Volume per atom of TaNb3C4 (Pmm2) as a function of biaxial strain in the (100) plane

The target is a volume per atom of 11.97 Å³ for TaNb3C4 (Pmm2), to within 0.03 Å³. The setting varied is biaxial strain in the (100) plane, and each run uses PET-MAD-S 1.6 in UPET. The data cover the settings 0, +1.2, +2.4 and +3.6 % and no others.

The search begins at 0 %, with a result of 11.59 Å³. It is known that stretching a crystal usually gives it more volume. With the current value too low, the next run uses +2.4 % and yields 11.98 Å³. With that, the result lies within the tolerance, and the search stops after two runs. Interpolation between the runs places an exact 11.97 Å³ at roughly +2.34 %.